### Finding the biaxial strain in the (0001) plane that gives AlInAs2 (R3m) a set in-plane stress

Which biaxial strain in the (0001) plane gives AlInAs2 (R3m) an in-plane stress of 2.85 GPa, within 0.30 GPa? Each run is a PBE calculation in VASP. The available settings are -2.4, -1.2, +1.2 and +2.4 %, and no runs can be made at other values.

Initial setting -2.4 % gives -3.23 GPa.

So far the result is too low. Because more stretching needs more tensile stress, the search moves to -1.2 %. The result there is -1.55 GPa.

The last two points put the target near +1.9 % on a straight line. Run at +2.4 %, the nearest available, gives 2.72 GPa.

That lies close enough to the target of 2.85 GPa, and the search stops here after three runs.